Target: a band gap of 3.5 eV, within 0.1 eV. Candidates: 11 crystals that contain tin. Method: r2SCAN+rVV10 in VASP, one calculation per candidate. The structures used here had been relaxed beforehand with a different method, r2SCAN.

Already known for all candidates is the mean atomic mass, listed below.

```
candidate    structure  mean atomic mass (u)
SnPb4S5           R-3m                110.78
SnC             P6_3mc                 65.36
MgMn6GeSn5        P6mm                 78.47
Sr2TiSnO6         I4/m                 43.78
Si2GeSnO8           P3                 31.29
Al2CdSnO6        P-6m2                 38.11
Cu2HgSnSe4         I-4                 95.28
Ni2Cu3AgSn2       Pmm2                 81.66
SnSiO4            R-3m                 35.13
Ge3SnS4           Pmmm                 58.10
Si2GeSnO8         Immm                 31.29
```

Among crystals that contain tin, a higher mean atomic mass has mostly gone with a smaller band gap in earlier results. That is used here to pick candidates.

We start with Si2GeSnO8 (P3). Its band gap comes out at 4.1 eV. Above target. Next is Al2CdSnO6, chosen for its higher mean atomic mass (38.11 u), and it gives 0.0 eV. Too low, so the next pick has a lower mean atomic mass. That is SnSiO4, at 35.13 u, and it comes out at 3.5 eV. This crystal meets the target, so the search is done.